Out of 14 crystals of space group P3m1, the aim was to find one with a density of 9.1 g/cm³, allowing 0.2 g/cm³. Candidates were calculated one after another with LDA in the unnamed code.

The mean atomic mass of each candidate was already known and was listed in the table below.

```
candidate   mean atomic mass (u)
NbRe3Se2S6                    83
NaGaO2                        31
Mg5CdSe6                      59
HfWSe2S2                      97
Ga2In2Se3S                    80
B5Sb3N8                       33
AlAgS2                        50
GaAgO2                        52
Ti2VCu3                       56
AlAgO2                        42
GaSbP2                        63
Al2B4PN5                      17
InAgO2                        64
CoPt2W2Si4                   103
```

The choice was guided by earlier results for crystals of space group P3m1: among them, a higher mean atomic mass mostly came with a higher density. The first candidate was AlAgS2, whose density came out as 4.8 g/cm³. Since the value was below the target, the search moved to a higher mean atomic mass with HfWSe2S2, at 97 u, which gave 8.1 g/cm³. The last value fell short of the target, so CoPt2W2Si4, with its higher mean atomic mass of 103 u, was calculated next, giving 11.2 g/cm³. After three runs, the search was stopped. The results gathered and the guiding rule placed the mean atomic mass of the wanted crystal between 97 u and 103 u, but no remaining candidate had a value there. Of the crystals computed, HfWSe2S2 came closest, with 8.1 g/cm³.